We look for the biaxial strain in the (0001) plane at which the mean nearest-neighbour distance of CuSn (P6/mmm) reaches 2.741 Å, within 0.002 Å, using SevenNet-0 in SevenNet 0.13.0. Runs can only be done at -1.2, 0, +1.2 and +2.4 %.

We start at 0 % and obtain 2.728 Å. Next comes +1.2 %, chosen because stretching a crystal usually moves its atoms apart and the value so far is too low. This run gives 2.742 Å. The search ends at +1.2 % with 2.742 Å, after two runs. Between the runs, an interpolation puts exactly 2.741 Å at about +1.11 %.